### Search over biaxial strain in the (001) plane for a target mean nearest-neighbour distance of LiInIr4O8 (F-43m)

The aim is a mean nearest-neighbour distance of 2.0991 Å for LiInIr4O8 (F-43m), within 0.0006 Å, and the biaxial strain in the (001) plane needed for it is determined by calculation (PBE, VASP). For this question, results can be obtained at -2, -1, 0, +1 and +2 % only.

A first run was made at 0 %, giving 2.0979 Å. It is known that stretching a crystal usually moves its atoms apart. As the current value is too low, +1 % is chosen for the next run, and a value of 2.0993 Å is obtained. As the target is reached within the tolerance, the search is stopped. Two runs were made in all.